Our target is an effective electron mass of 0.292 mₑ, with a tolerance of 0.010 mₑ, somewhere among 10 crystals that contain calcium. We calculate the candidates one by one with TASK in VASP. All structures were first relaxed with HSE06 and then used as they were. We start from the band gap of the candidates, taken from earlier calculations and collected in the table below.

| candidate | structure | band gap (eV) |
|---|---|---|
| Ca2GeO4 | I4/mmm | 4.977 |
| Ba2Ca2BiSbS | I4mm | 1.659 |
| CaInAgSe3 | Cm | 1.462 |
| Ca6SeS5 | P-62m | 3.942 |
| CaMg2S3 | P-3m1 | 4.095 |
| CaAg2S2 | P-3m1 | 1.978 |
| BaCa2PbBiSbS | I4mm | 1.113 |
| Ca2Pb2BiSbS | I4mm | 1.239 |
| CaMg2Se3 | P-3m1 | 3.808 |
| CaF2 | fluorite | 10.465 |

Among crystals that contain calcium, a larger band gap has mostly gone with a larger effective electron mass in earlier results, and the search uses this to choose the next candidate.

The first candidate is Ba2Ca2BiSbS, and its effective electron mass comes out as 0.307 mₑ. Since the value is too high, we pick CaInAgSe3, whose band gap is smaller at 1.462 eV. The calculation gives 0.287 mₑ. This is the crystal the search was looking for.